# Searching films with (010) faces for a wanted ionisation energy

This entry follows a search through 15 films with (010) faces for an ionisation energy of 6.094 eV, within 0.100 eV. Each candidate is calculated in turn with LDA, using VASP 6.6.1. The mean nearest-neighbour distance of every candidate is already known from earlier calculations:

<table>
<tr><th>candidate</th><th>crystal structure</th><th>film</th><th>mean nearest-neighbour distance (Å)</th></tr>
<tr><td>Si2N2O(010)</td><td>Cmc2_1</td><td>11.0 Å</td><td>1.647</td></tr>
<tr><td>ScInN2(010)</td><td>C2/m</td><td>6.4 Å</td><td>2.107</td></tr>
<tr><td>LaYSc2O6(010)</td><td>Cm</td><td>6.8 Å</td><td>2.032</td></tr>
<tr><td>AlIn2SbAs2(010)</td><td>Imm2</td><td>4.3 Å</td><td>2.539</td></tr>
<tr><td>Si2GeN4(010)</td><td>P2_1/m</td><td>5.9 Å</td><td>1.682</td></tr>
<tr><td>HfSiO4(010)</td><td>Cmmm</td><td>9.7 Å</td><td>1.840</td></tr>
<tr><td>ZrO2(010)</td><td>P2_1/c</td><td>10.4 Å</td><td>2.026</td></tr>
<tr><td>Sb4Te3S3(010)</td><td>C2/m</td><td>8.1 Å</td><td>2.575</td></tr>
<tr><td>SrLiSb(010)</td><td>Pnma</td><td>4.7 Å</td><td>2.861</td></tr>
<tr><td>TaSeN(010)</td><td>P2_1/c</td><td>8.6 Å</td><td>2.169</td></tr>
<tr><td>LaYO3(010)</td><td>P2_1/m</td><td>7.5 Å</td><td>2.202</td></tr>
<tr><td>ZnCdHgS3(010)</td><td>Imm2</td><td>5.9 Å</td><td>2.375</td></tr>
<tr><td>TiO2(010)</td><td>Pbcn</td><td>8.1 Å</td><td>1.829</td></tr>
<tr><td>Ge2Sb2Se5(010)</td><td>Cm</td><td>8.4 Å</td><td>2.597</td></tr>
<tr><td>Al3Sb2As(010)</td><td>Imm2</td><td>19.0 Å</td><td>2.517</td></tr>
</table>

In earlier results for films with (010) faces, the ones with a larger mean nearest-neighbour distance have mostly had a lower ionisation energy. We use this to pick the next candidate.

First up is Ge2Sb2Se5(010). Its ionisation energy comes out at 4.790 eV. The result is below the target, so the next candidate should have a smaller mean nearest-neighbour distance. LaYO3(010), with 2.202 Å, comes out at 4.523 eV. Against the rule of thumb, LaYO3(010) moved the result away from the target. The mean nearest-neighbour distance clearly isn't the whole story, so the search goes on. Since that is too low, we pick Si2GeN4(010), whose mean nearest-neighbour distance is smaller at 1.682 Å. Its result is 6.424 eV. From the last two results, a straight line suggests a mean nearest-neighbour distance of roughly 1.772 Å. We try TiO2(010) (1.829 Å), the nearest remaining, and get 7.474 eV. With TiO2(010), the result moved away from the target instead of toward it. The mean nearest-neighbour distance isn't all that counts, so we go on with the search. Since that is too high, we pick TaSeN(010), whose mean nearest-neighbour distance is larger at 2.169 Å. Its result is 6.158 eV. The search ends with TaSeN(010), at 6.158 eV, which meets the target of 6.094 eV.